We want to find the share of Si replaced by Ge that brings the density of Si (diamond) to 3.962 g/cm³, within 0.100 g/cm³. The density is calculated with PET-MAD-S 1.6, using UPET. Calculations can be run only at the following settings: 0, 37.5, 50, 87.5 and 100 %.

The search begins at 0 %. The result is 2.311 g/cm³. The starting setting sat at the edge of what is available, and the value it produced is too low. That leaves only settings on one side. Running 50 % next gives 3.905 g/cm³. This meets the tolerance, and no further runs are needed.